My aim is a crystal among 11 crystals that contain titanium with a band gap of 3.858 eV, give or take 0.100 eV. I run r2SCANh calculations in VASP for one candidate after another. For the structures I used geometries previously relaxed with PBEsol. Here is the mean atomic mass of every candidate, known in advance.

| candidate | structure | mean atomic mass (u) |
|---|---|---|
| Ti4Pt4Sn3Pb | P-43m | 127.9 |
| TiAg4Se2S2 | Fmm2 | 77.9 |
| HfTiPb2O6 | P4mm | 73.7 |
| ZrTiO4 | Cmmm | 33.8 |
| TiO2 | Pbcn | 26.6 |
| SrTi2PbO6 | Imm2 | 48.7 |
| TiCoBi | half-Heusler | 105.3 |
| TiTeO4 | Cmmm | 39.9 |
| ZrHf2TiO8 | I-4 | 52.0 |
| Ba2ZrTiO6 | P4/mmm | 51.0 |
| Ti3SnSe8 | P-4 | 74.5 |

Among crystals that contain titanium, earlier results show that a higher mean atomic mass mostly goes with a smaller band gap. I let this guide which candidate to try.

The first candidate is SrTi2PbO6, with a band gap of 3.230 eV.

The value is below the target. I therefore chose ZrTiO4, with its lower mean atomic mass of 33.8 u, and got 3.340 eV.

The value is too low. So the next pick is TiO2, whose mean atomic mass is lower, at 26.6 u. It gives 3.919 eV.

This crystal is the one that matches the target of 3.858 eV, so the search is complete.